Here the question is which of 13 crystals that contain titanium reaches a density of 9.3 g/cm³, give or take 0.2 g/cm³. The density is computed for one candidate at a time, with PET-MAD-S 1.6 in UPET 0.3.1.

The mean atomic mass of each candidate is already known and is listed below.

| candidate | mean atomic mass (u) |
|---|---|
| Ti6NbN7 (R-3m) | 34.2 |
| Ti5WC3 (Cm) | 51.0 |
| TiSiGe (P2_1/c) | 49.5 |
| TiVSi4 (F222) | 35.2 |
| ZrTi3Si4 (P2_1/m) | 43.4 |
| Ti3Co3SiGe2 (P-6) | 54.9 |
| HfTi3P3C (R3m) | 53.4 |
| TiTa (Pmm2) | 114.4 |
| Ti5Ga4 (P6_3/mcm) | 57.6 |
| TiPdSi2 (P2_1/m) | 52.6 |
| Ti2VGe6 (C222) | 64.7 |
| TiTaGe2 (P4mm) | 93.5 |
| HfTiSnPbO6 (F-43m) | 64.8 |

Among crystals that contain titanium, a higher mean atomic mass has mostly gone with a higher density in earlier results. This guides which candidate to try next.

Ti6NbN7 is the first candidate. Its result is 5.8 g/cm³.

Since the result is below the target, the next candidate should have a higher mean atomic mass. We choose HfTiSnPbO6 (64.8 u), which gives 8.3 g/cm³.

This is too low, so we move to a crystal with a higher mean atomic mass: TiTaGe2, with 93.5 u. It gives 9.4 g/cm³.

With this result inside the tolerance, the search stops here, after three runs.